# Search among crystals of space group I4_1/amd that contain silicon for a given elastic constant C33

The task is to find which of 12 crystals of space group I4_1/amd that contain silicon has an elastic constant C33 of 179.89 GPa, within 10.00 GPa. Single-candidate runs with PBEsol in VASP are used.

For each candidate, the formation energy from earlier calculations is as follows.

```
candidate	formation energy (eV/atom)
HfSiO4	-3.321
HfSiS4	-1.056
LaSi2	-0.729
SiGe2	0.010
SrSi2	-0.430
SiSn2	0.145
CaSi2	-0.422
TiSiS4	-0.847
Si2Ge	0.014
ZrSiS4	-1.070
SnSiO4	-2.192
ZrSiO4	-3.263
```

For crystals of space group I4_1/amd that contain silicon, earlier results indicate that the elastic constant C33 is mostly lower when the formation energy is higher. This is used to select candidates.

The first candidate is HfSiS4. Its elastic constant C33 comes out as 242.29 GPa. The result is too high. CaSi2, with a higher formation energy of -0.422 eV/atom, follows and gives 185.15 GPa. This meets the target within the tolerance, and the search among the crystals ends here.